In this exercise we ask at which strain along [001] under uniaxial stress the density of Ge2N2O (Cmc2_1) reaches 4.37 g/cm³, within 0.01 g/cm³. We answer the question with PBE calculations in VASP. You are limited to the settings -1.2, 0, +1.2 and +2.4 %, and no runs can be made at values in between.

At +2.4 %, where we start, the calculation gives 4.33 g/cm³.

Since the value is too low and stretching a crystal usually lowers its density, there is no need to test settings on the other side. The next run, at +1.2 %, produces 4.37 g/cm³.

The result is within the accepted tolerance, so we can stop.